Using PBEsol in Quantum ESPRESSO 7.5, the band gap of Li2O (antifluorite) is calculated at several values of the share of Li replaced by Na until it comes to 2.5 eV, within 0.1 eV. The calculations are limited to 0, 25, 62.5, 87.5 and 100 %, and no other settings are possible.

Run 1 is at 0 %. It gives 4.9 eV. Next run: 62.5 %, which gives 2.7 eV. It was chosen because the first run used a setting at one end of the range and gave too high a value, so all remaining candidates lie on one side.

Not far enough yet. The next setting, 87.5 %, lies further in the same direction and gives 2.1 eV. Result: no setting found. Between 62.5 % and 87.5 % there is no further setting to try, and the target 2.5 eV lies between their results without either being within the tolerance. Closest: 62.5 %, 2.7 eV. Estimated crossing by a straight line: about 71 %.